Question: at which biaxial strain in the (001) plane does the Fermi velocity of CuO (P4_2/mmc) reach 2.92 ×10⁵ m/s, within 0.01 ×10⁵ m/s? Calculations with r2SCAN in VASP 6.6.1 are used to find out. All calculations start from structures relaxed with PBE. The available settings are -1.5, -0.75, 0, +0.75 and +1.5 %, and no others can be run.

Beginning with 0 %, the value comes out at 2.97 ×10⁵ m/s. With the value above target, the next run goes to +0.75 % to see the trend. It gives 3.00 ×10⁵ m/s. A straight line through the last two runs reaches the target at about −1.25 %. The nearest available setting is −1.5 %, which gives 2.91 ×10⁵ m/s. Close enough to 2.92 ×10⁵ m/s. Stopped after three runs.